**Finding a crystal with a chosen effective hole mass among crystals of space group I-4m2**

Using PBEsol in VASP, we work through 12 crystals of space group I-4m2, one at a time, in search of an effective hole mass of 1.5 mₑ within 0.1 mₑ. Previous calculations already determine the band gap for every candidate, which the table summarises.

```
candidate     band gap (eV)
LuYP2O8                5.98
ZrHfGe2O8              4.23
Ga2InP3                1.15
Ga5As4P                0.67
ZrHfTi2O8              3.49
Al6GaSb7               0.91
Y2H2C                  0.35
Be5SeS4                2.65
MgCd2S3                1.64
Ga5As2P3               1.17
Al3Ga2In2As7           0.69
KNaHCl                 3.58
```

Among crystals of space group I-4m2, a larger band gap mostly goes with a larger effective hole mass, according to earlier results. The search uses this to pick the next candidate.

We begin with ZrHfTi2O8, which gives 3.4 mₑ. This is too high, so we turn to a crystal with a smaller band gap: Ga5As2P3, with 1.17 eV, which gives 0.2 mₑ. The last two results, joined by a straight line, point to a band gap of about 2.11 eV. Among the candidates left, MgCd2S3 with 1.64 eV is nearest, and its result is 0.4 mₑ. The result is too low. A larger band gap points to Be5SeS4, with 2.65 eV, and the calculation gives 0.5 mₑ. None of the untried candidates has a band gap between 2.65 eV and 3.49 eV, the range in which the results so far and the search rule place the wanted crystal. The search therefore ends after four runs without finding it. The closest value belongs to Be5SeS4, at 0.5 mₑ.